The question is which of 12 films that contain calcium reaches a surface energy of 0.289 J/m² within 0.020 J/m². Each candidate gets its own r2SCAN calculation in VASP.

From earlier calculations I already have the mean nearest-neighbour distance for every candidate, listed below.

\begin{tabular}{lrrr}
\hline
candidate & crystal structure & film & mean nearest-neighbour distance (Å) \\
\hline
CaMg2Sb2(10-11) & P-3m1 & 10.6 Å & 2.86 \\
Ca2Ge(010) & Pnma & 9.6 Å & 2.95 \\
CaAgAs(11-20) & P6\_3/mmc & 8.8 Å & 2.69 \\
CaCdAu2(110) & Heusler & 7.3 Å & 2.93 \\
CaBr2(001) & rutile & 6.6 Å & 2.80 \\
CaSi2(11-20) & R-3m & 5.8 Å & 2.56 \\
CaI2(001) & Pnnm & 13.7 Å & 3.06 \\
CaAg(001) & Cmcm & 18.3 Å & 2.99 \\
CaCuSb(11-20) & P6\_3/mmc & 4.4 Å & 2.64 \\
CaZnF4(001) & I4\_1/a & 8.2 Å & 1.98 \\
CaCl2(010) & Pnnm & 19.2 Å & 2.72 \\
CaAl2O4(010) & P2\_1/m & 3.8 Å & 1.92 \\
\hline
\end{tabular}

For films that contain calcium, earlier results suggest that the surface energy is mostly lower when the mean nearest-neighbour distance is larger. I pick the next candidate with this in mind. The first candidate is CaCl2(010), and its surface energy comes out as 0.324 J/m². That is too high, so I take a crystal with a larger mean nearest-neighbour distance: CaBr2(001), with 2.80 Å. It gives 0.405 J/m². CaBr2(001) did not behave as the rule of thumb predicts and moved the value away from the target. I conclude that the mean nearest-neighbour distance is not everything and continue. To bring the value down I go to a larger mean nearest-neighbour distance: CaAg(001) at 2.99 Å gives 0.730 J/m². The rule of thumb fails for CaAg(001): the result moved away from the target. Clearly the mean nearest-neighbour distance is not all that matters. I keep searching. To bring the value down I go to a larger mean nearest-neighbour distance: CaI2(001) at 3.06 Å gives 0.287 J/m². I stop at CaI2(001), which gives 0.287 J/m², close enough to 0.289 J/m². I needed four runs.